Among 10 crystals of space group P-6m2, one with a Debye temperature of 615.16 K to within 20.00 K is sought. Each candidate in turn is calculated with PET-OMat-S in UPET 0.3.1. For all candidates, the mean atomic mass is known beforehand. It is listed below.

```
candidate   mean atomic mass (u)
ZnCo6P4                    49.35
Ta2MoCN2                   82.98
NbCrAlC                    45.97
Nb2CrN3                    46.64
YMg                        56.61
DyFePt4                   166.44
NbCo4W                     85.41
CdNi2Ag2Ge                 86.36
HfTi3AlN3                  48.89
TaNb4P5                    70.74
```

Since earlier results for crystals of space group P-6m2 mostly pair a higher mean atomic mass with a lower Debye temperature, the candidates are chosen accordingly.

1. The search starts with Nb2CrN3, which gives 695.04 K.
2. The value exceeds the target, so the search moves to a higher mean atomic mass, taking TaNb4P5 (70.74 u). Its result is 528.85 K.
3. A linear estimate from the last two results places the target near a mean atomic mass of 58.22 u. The closest remaining candidate is YMg, at 56.61 u, which yields 235.51 K.
4. The value for YMg departs from the target, which the rule of thumb did not predict. The mean atomic mass is thus not all that counts, and the search proceeds. Since the value is too low, HfTi3AlN3 is chosen next for its lower mean atomic mass of 48.89 u. It yields 626.92 K.

The value matches 615.16 K within the tolerance, so this is the crystal sought.